Which of 10 crystals of space group R3m has a transverse speed of sound of 1.483 km/s, within 0.100 km/s, is determined by calculating the transverse speed of sound of one candidate at a time with SevenNet-l3i5 in SevenNet. The table below gives the known mean atomic mass of every candidate.

| candidate | mean atomic mass (u) |
|---|---|
| Zn4CdTe4Se | 96.33 |
| Mg3AlInO6 | 28.25 |
| MgRuN2 | 38.35 |
| Cs2HfI3Br3 | 118.30 |
| Zn3Cu2O5 | 40.32 |
| AlBN2 | 16.45 |
| AlBP2 | 24.93 |
| MgAlInO4 | 32.87 |
| AlBAs2 | 46.91 |
| AlGa2In2As5 | 77.07 |

The selection relies on a trend seen in earlier results for crystals of space group R3m: a higher mean atomic mass mostly accompanies a lower transverse speed of sound.

AlBP2 is calculated first. Its transverse speed of sound is 4.323 km/s.

With the value too high, the next choice is Cs2HfI3Br3, whose mean atomic mass of 118.30 u is higher. The calculation gives 0.851 km/s.

A straight line through the last two results places the target at a mean atomic mass of about 101.30 u. Of the remaining candidates, Zn4CdTe4Se comes closest, at 96.33 u, and gives 1.802 km/s.

The mean atomic mass of the wanted crystal is expected to lie between 96.33 u and 118.30 u, according to the results to date and the rule that guided the search. No untried candidate falls within these bounds, so the search ends here. The closest value, 1.802 km/s, was obtained for Zn4CdTe4Se.